Tuning the strain along [001] under uniaxial stress to reach a chosen uniaxial stress for Ba2ZrTiO6 (P4/mmm)

For Ba2ZrTiO6 (P4/mmm), the question was which strain along [001] under uniaxial stress would bring the uniaxial stress to 3.52 GPa, within 0.40 GPa. Runs with rigid-ion Morse in LAMMPS were made to settle it. Only -1.6, -0.8, +0.8 and +1.6 % were open to calculation, so the answer had to be chosen from among these values.

At −0.8 %, the first calculation gave −2.10 GPa. Given a value that was too low, and given that more stretching needs more tensile stress, the search moved to +0.8 %. The calculation returned 1.94 GPa.

According to a straight line through the two latest points, the target lay near +1.43 %. A run at +1.6 %, as close to this as possible, gave 3.70 GPa. This fell within the tolerance, so the search was complete after three runs.